**How the lattice parameter a of Ca2TiSnO6 (P4/mmm) responds to pressure**

This search looks for the pressure that brings the lattice parameter a of Ca2TiSnO6 (P4/mmm) to 3.8627 Å. A deviation of up to 0.0040 Å is accepted. All runs use PBEsol in Quantum ESPRESSO. Runs were possible only at the settings 0, 3, 6, 9 and 12 GPa.

At 3 GPa, the calculation yields 3.9200 Å. The result so far is too high. It is known that pressure usually shortens the lattice parameters. The next run therefore uses 6 GPa. It gives 3.8998 Å. By a linear estimate, the target lies at roughly 11.5 GPa. The run is made at 12 GPa, the nearest available setting. It returns 3.8633 Å. This value meets the target of 3.8627 Å within the tolerance. The search is complete.